Search for a target band gap among sheets that contain gallium

The aim was to find which of 12 sheets that contain gallium has a band gap of 1.332 eV, within 0.070 eV. Candidates were calculated one after another using PBE in Quantum ESPRESSO 7.5.

The table below lists the mean nearest-neighbour distance of each candidate, taken from earlier calculations.

| candidate | mean nearest-neighbour distance (Å) |
|---|---|
| GaN | 1.85 |
| KGaSeS | 2.78 |
| GaTe | 2.59 |
| ZnGa2P2I2 | 2.44 |
| LiGaSeS | 2.46 |
| Ga2Te2Se | 2.75 |
| Ga4Te2SeS | 2.51 |
| Ga6Te2SeS3 | 2.47 |
| GaInSeS | 2.53 |
| GaTlSe2 | 2.62 |
| Ga6TeSe2S3 | 2.45 |
| ZnAlGaP2I2 | 2.41 |

Among sheets that contain gallium, a larger mean nearest-neighbour distance mostly goes with a smaller band gap, according to earlier results. We use this to guide the search.

The first calculation, for GaN, gave 2.172 eV. The value was too high. The next candidate, ZnAlGaP2I2, has a larger mean nearest-neighbour distance of 2.41 Å, and it gave 1.821 eV. The last result exceeded the target. We therefore moved to a larger mean nearest-neighbour distance and calculated GaInSeS (2.53 Å), obtaining 1.290 eV. It is therefore the crystal that was looked for. The search required three runs.